Calculations with CHGNet 0.3.0, performed in the chgnet package, are used to determine the strain along [010] under uniaxial stress at which TiTaO4 (Cmmm) attains a density of 7.142 g/cm³, within 0.004 g/cm³. The setting can take only the values -3, -2, -1 and 0 %, and no others are available for calculation.

The first run, at 0 %, gives 7.059 g/cm³.

At this stage the result was too low. It is known that stretching a crystal usually lowers its density. Accordingly, the search moved to -2 %, where the calculated value was 7.113 g/cm³.

A straight line through the last two runs reaches the target at about -3.1 %. The nearest available setting, -3 %, gives 7.144 g/cm³.

This satisfies the tolerance. In total the search comprised three runs.